Crystals that contain magnesium: search by mean nearest-neighbour distance

Which of 12 crystals that contain magnesium has a mean nearest-neighbour distance of 3.032 Å, within 0.040 Å? We calculate the mean nearest-neighbour distance one candidate at a time with SevenNet-0 in SevenNet 0.13.0.

The table lists the mean atomic mass of each candidate, which is already known.

| candidate | structure | mean atomic mass (u) |
|---|---|---|
| MgCo7O8 | P3m1 | 35 |
| MgZnGe2O6 | Cm | 33 |
| MgTe | wurtzite | 76 |
| Mg2PBr | P-6m2 | 40 |
| Mg2ScNbO6 | P4/mmm | 28 |
| Mg6SeS5 | P3m1 | 32 |
| MgNi3C | Pm-3m | 42 |
| MgNi2O4 | I4_1/a | 29 |
| MgAlGaSe4 | I-4 | 62 |
| Mg2CdCu | Heusler | 56 |
| SrYbMg4Bi4 | C2/m | 119 |
| MgZn5O6 | Cm | 37 |

Earlier results for crystals that contain magnesium suggest a rule of thumb. If the mean atomic mass is higher, the mean nearest-neighbour distance is mostly larger as well, and this steers the search.

For MgZn5O6, the first candidate, we get 1.998 Å.

Since the value is too low, we try SrYbMg4Bi4, which has a higher mean atomic mass (119 u). It gives 3.036 Å.

So this crystal is the one we look for, found after two runs.